Among 13 films with (100) faces, one is sought whose electron affinity equals 2.27 eV within 0.10 eV. The candidates are calculated one after the other with PBEsol in SIESTA 5.4.2. Earlier calculations provide the mean nearest-neighbour distance for every candidate, as shown below.

| candidate | crystal structure | film | mean nearest-neighbour distance (Å) |
|---|---|---|---|
| GeSnO4(100) | – | 10 Å, O at the surface | 1.93 |
| Rb5Sr2Bi3(100) | I4/mmm | 11.7 Å | 3.55 |
| SnPbSe2(100) | P4/nmm | 6.5 Å | 2.75 |
| K2Na3Cl5(100) | I4/mmm | 6.3 Å | 2.84 |
| CuAsS(100) | Pnma | 11.3 Å | 2.26 |
| TiO2(100) | P4_2/mnm | 4.6 Å | 1.82 |
| TiSiO4(100) | Cmmm | 6.3 Å | 1.76 |
| HfO2(100) | I4_1/amd | 4.0 Å | 1.96 |
| NaYBi(100) | I4/mmm | 4.8 Å | 3.10 |
| ZrO2(100) | P4_2/mnm | 9.8 Å | 2.01 |
| SiO2(100) | rutile | 10.6 Å | 1.75 |
| Li4AgCl5(100) | I4/mmm | 5.6 Å | 2.53 |
| MgZnF4(100) | P-42_1m | 7.1 Å | 1.97 |

The choice is guided by earlier results for films with (100) faces: where the mean nearest-neighbour distance is larger, the electron affinity mostly takes a smaller value. For GeSnO4(100), the first candidate, the calculation gives 7.33 eV. The result lies above the target. The next choice is therefore Rb5Sr2Bi3(100), whose mean nearest-neighbour distance of 3.55 Å is larger. Its result is 1.68 eV. Since the value is too low, a candidate with a smaller mean nearest-neighbour distance is chosen, namely NaYBi(100) (3.10 Å). The calculation gives 2.28 eV. The search is thus complete: this crystal meets the requirement within the tolerance.